Among 14 crystals of four elements, we look for one whose exciton binding energy comes to 0.620 eV, allowing 0.050 eV. The exciton binding energy is obtained with HSE06+BSE in VASP, candidate by candidate. The structures used here are those obtained from a preceding relaxation with r2SCAN. For every candidate the refractive index at 589 nm with excitons is already known from earlier calculations. The table below collects these values.

| candidate | structure | refractive index at 589 nm, with excitons |
|---|---|---|
| Sr2NbGaO6 | Fm-3m | 2.22 |
| MgTi2PbO6 | Pmm2 | 2.29 |
| TiZn2SnO6 | R3 | 2.29 |
| SrCaTi2O6 | R3 | 2.20 |
| Sc2TiSnO7 | Cm | 2.10 |
| YScNb2O8 | I-4 | 2.29 |
| LiAlC2O6 | R-3 | 1.76 |
| CuBC4N4 | P-43m | 1.96 |
| Sr2ScNbO6 | Fm-3m | 2.28 |
| ScZnGaO4 | R3m | 2.01 |
| Ba3TiSn2O9 | P-3m1 | 2.26 |
| Ti2SnPbO6 | I4mm | 2.60 |
| Sr2NbAlO6 | Fm-3m | 2.20 |
| Ba3TaNbO8 | R3m | 1.98 |

In the search that follows, one guide is the trend seen earlier for crystals of four elements: where the refractive index at 589 nm with excitons is higher, the exciton binding energy is mostly smaller.

1. The first candidate is Ti2SnPbO6, whose exciton binding energy comes out at 0.419 eV.
2. Since the value falls short of the target, the search moves to MgTi2PbO6, whose refractive index at 589 nm with excitons of 2.29 is lower. Its result is 0.654 eV.

The calculation for MgTi2PbO6 gives 0.654 eV, which meets the target. In all, two runs were needed.